**Finding the share of Ga replaced by In that gives Ga3AlAs4 (P-43m) a chosen band gap**

For Ga3AlAs4 (P-43m), we look for the share of Ga replaced by In that gives a band gap of 0.44 eV within 0.03 eV. The band gap is calculated with PBEsol, using VASP. Only the following settings can be used in a run: 0, 33.3, 66.7 and 100 %.

We start at 0 %. The result is 0.75 eV. The result of the first run, made at the edge of the range of settings, was above the target. This leaves settings on one side only. Of these, 66.7 % is run next, with the result 0.23 eV. A straight line through the last two runs reaches the target at about 40 %. The nearest available setting is 33.3 %, and it gives 0.43 eV. The result meets the target of 0.44 eV within the tolerance. The search stops here.